Dependence of the density of GaN (wurtzite) on biaxial strain in the (11-20) plane

At what biaxial strain in the (11-20) plane does the density of GaN (wurtzite) equal 5.95 g/cm³ to within 0.02 g/cm³? This is determined by Stillinger-Weber calculations in LAMMPS. Calculations are available only at the following settings: -3, -1.5, 0, +1.5 and +3 %.

A first calculation at 0 % returns 6.05 g/cm³. The current result is too high, and stretching a crystal usually lowers its density. The search therefore moves to +3 %. Result: 5.83 g/cm³.

A straight line through the last two runs reaches the target at about +1.4 %. The nearest available setting is +1.5 %, which gives 5.94 g/cm³. The deviation from 5.95 g/cm³ is within the tolerance. The search is complete after three runs.